This section determines, by PBE calculations in VASP 6.6.1, the thickness of a film with (100) faces that brings the mean nearest-neighbour distance of NiPdSi2 (Pmn2_1) to 2.2398 Å with a tolerance of 0.0040 Å. Runs may be carried out at 3.4, 5.1, 6.8 and 8.5 Å, and at no other settings.

Starting at 5.1 Å yields 2.3009 Å. The value is too high. With only one point there is no indication of direction, so a second run follows at 6.8 Å, giving 2.3032 Å.

Reversing direction after a step the wrong way, a run at 3.4 Å gives 2.2403 Å. The target is reached to within tolerance, and the search ends.

The following table sets out all of the runs above, in the order in which they were performed.

<table>
<tr><th>thickness (Å)</th><th>mean nearest-neighbour distance (Å)</th></tr>
<tr><td>5.1</td><td>2.3009</td></tr>
<tr><td>6.8</td><td>2.3032</td></tr>
<tr><td>3.4</td><td>2.2403</td></tr>
</table>